Screening films with (100) faces for a given ionisation energy

We search 13 films with (100) faces for an ionisation energy of 6.66 eV, allowing 0.10 eV. The ionisation energy of each candidate is computed separately with LDA in SIESTA 5.4.2. Before these calculations, all structures were relaxed with a different method, PBEsol. Earlier calculations give the band gap of each candidate:

| candidate | crystal structure | film | band gap (eV) |
|---|---|---|---|
| Li3Al2GaO6(100) | C2/m | 4.3 Å | 2.32 |
| Zn3Hg2Te5(100) | I-4m2 | 8.8 Å | 1.23 |
| Si5Ge(100) | I-4m2 | 3.9 Å, H-capped | 2.05 |
| Ga2O3(100) | C2/m | 11.9 Å | 2.11 |
| Zr3Se2O4(100) | – | 8 Å, Se at the surface | 1.79 |
| Si2CN4(100) | Aea2 | 13.8 Å | 3.59 |
| ZnGeN2(100) | Pna2_1 | 5.4 Å | 1.61 |
| Ga2SeS(100) | Pmn2_1 | 5.6 Å | 0.30 |
| Sc3In2N5(100) | C2/m | 18.6 Å | 0.38 |
| Y2Sc3N5(100) | C2/m | 19.0 Å | 0.34 |
| Mg3Zn2O5(100) | C2/m | 13.0 Å | 0.29 |
| Mg2SiSnN4(100) | I-4 | 9.4 Å | 0.15 |
| YAlO3(100) | Pnma | 10.7 Å | 3.56 |

For films with (100) faces, earlier results link a larger band gap to a higher ionisation energy in most cases. Candidates are picked with this in mind.

Starting with Zn3Hg2Te5(100), we obtain 5.13 eV. The result falls short of the target. We move to a larger band gap and take Li3Al2GaO6(100) (2.32 eV), which yields 4.88 eV. With Li3Al2GaO6(100), the result moved away from the target despite its band gap. The band gap is therefore not all that counts, and we continue. To raise the value, the next candidate has a larger band gap. This is Si2CN4(100) at 3.59 eV, giving 6.84 eV. A straight line through the last two results puts the target at a band gap of about 3.47 eV. Of the remaining candidates, YAlO3(100) comes nearest (3.56 eV), and it gives 6.58 eV. This crystal falls within the tolerance and is therefore the match. The search took four runs.